The aim is to identify, from 16 crystals that contain copper, a crystal whose minimum direct gap equals 1.8 eV with a tolerance of 0.1 eV. Candidates are calculated one after another with G0W0@PBE in VASP 6.6.1. All structures had been optimised with PBE before the present calculations.

The table below lists the previously known mean atomic mass of each candidate.

| candidate | mean atomic mass (u) |
|---|---|
| GaCuO2 (P6_3/mmc) | 41.32 |
| Na2CuBr2Cl (P3m1) | 50.80 |
| Cu2O (Pn-3m) | 47.70 |
| CuRhO2 (R-3m) | 49.61 |
| AlInCu2O4 (P2/m) | 41.61 |
| Li5CuSO2 (P4/mmm) | 18.03 |
| YCuO2 (P6_3/mmc) | 46.11 |
| InCu7O4 (C2/m) | 51.97 |
| CuAgCl2 (P3m1) | 60.58 |
| CuAgCl2 (P4/mmm) | 60.58 |
| CuCl (zinc blende) | 49.50 |
| AlInCu2O4 (P-3m1) | 41.61 |
| LaCuSO (P4/nmm) | 62.63 |
| ScInCu2O4 (P2/m) | 43.86 |
| CuScO2 (R-3m) | 35.12 |
| Cu3AgSO (R3m) | 57.76 |

For crystals that contain copper, earlier data suggest that the minimum direct gap is mostly smaller where the mean atomic mass is higher, which is used to direct the search. GaCuO2 is calculated first and gives 2.7 eV. The result is above the target, so InCu7O4, with a higher mean atomic mass of 51.97 u, is calculated next and gives 0.7 eV. Joining the two most recent results with a straight line indicates a mean atomic mass of roughly 46.11 u. YCuO2, at 46.11 u, is the closest remaining choice and returns 3.8 eV. A linear estimate from the last two results suggests that the target corresponds to a mean atomic mass near 49.89 u. The nearest remaining candidate is CuRhO2, with 49.61 u, which yields 1.8 eV. With 1.8 eV, CuRhO2 satisfies the target of 1.8 eV after four runs.